Solving for the pressure at which TiRu (CsCl type) reaches a target Debye temperature

The pressure is varied for TiRu (CsCl type). The aim is a Debye temperature of 525.34 K, with a tolerance of 1.00 K. Quantum ESPRESSO computes each run with PBEsol. The available settings are 0, 3, 6 and 9 GPa. No others can be used.

The search begins at 0 GPa. This gives 502.28 K.

An extreme setting was tried first. The value there is too low. Only one direction is left open. Setting 3 GPa is run next. It yields 510.90 K.

From the last two runs, a straight line gives about 8.0 GPa. We take 9 GPa, the nearest setting. It returns 525.99 K.

That lies within the tolerance. The search took three runs.